In this exercise I search 9 crystals of space group P-4m2 for a minimum direct gap of 0.28 eV, within 0.07 eV, calculating one candidate at a time with WC in Quantum ESPRESSO 7.5.

Earlier calculations give the volume per atom for each candidate, as listed here.

```
candidate  volume per atom (Å³)
GaAlP2                   20.293
ZrHfS4                   19.991
GaAlN2                   10.963
LuNbO4                   10.824
GaAlSb2                  28.814
ZrHfSe4                  23.242
GaAlAs2                  22.851
InAlSb2                  31.709
ZrTiS4                   18.875
```

Earlier results for crystals of space group P-4m2 show that those with a larger volume per atom mostly have a smaller minimum direct gap. I use this to choose the next candidate.

I begin the search with ZrHfS4 and obtain 0.78 eV. I need a lower value, so I go to a crystal with a larger volume per atom. For ZrHfSe4, with 23.242 Å³, I get 0.27 eV. ZrHfSe4 meets the target with 0.27 eV, after two runs.